**Which of the films that contain potassium has the wanted ionisation energy**

We are looking for a crystal among 14 films that contain potassium whose ionisation energy is 7.0 eV, give or take 0.2 eV. Each candidate is calculated separately with HSE06@PBE in GPAW. The geometries come from an earlier relaxation with PBE. From earlier calculations we already know the band gap of every candidate. The values are collected here:

```
candidate            crystal structure                     film  band gap (eV)
K6Au6Ge3Te4Se8(010)                  –  10 Å, Te at the surface           2.01
K2Pb2SbP(11-20)                   P3m1                    4.4 Å           1.26
RbKGeF6(11-20)                    P3m1                   11.7 Å           7.60
KClO3(100)                        Pnma                   13.8 Å           6.91
K2NaAlAs2(010)                    Ibam                   22.7 Å           1.34
K2PtCl6(111)                     Fm-3m                   17.3 Å           3.28
KI(001)                      rock salt                   18.0 Å           4.79
KClO4(001)                           –    7 Å, O at the surface           7.42
K2BrCl(110)                     P4/mmm                   13.1 Å           5.73
KBiS2(11-20)                      R-3m                    6.2 Å           1.44
KMgAs(100)                      P4/nmm                    6.9 Å           1.12
K4ZnP2(11-20)                     R-3m                   11.3 Å           1.15
KSClO3(001)                          –    7 Å, S at the surface           3.58
RbKS(111)                            –    9 Å, K at the surface           2.76
```

Within films that contain potassium, earlier results link the two properties. Crystals with a larger band gap mostly have a higher ionisation energy, and we pick the next candidate with this in mind.

We start with KClO4(001), which gives 8.8 eV. That is too high, so we move to a crystal with a smaller band gap: K2BrCl(110), at 5.73 eV. It gives 7.0 eV. This crystal meets the target of 7.0 eV within the tolerance, so we stop after two runs.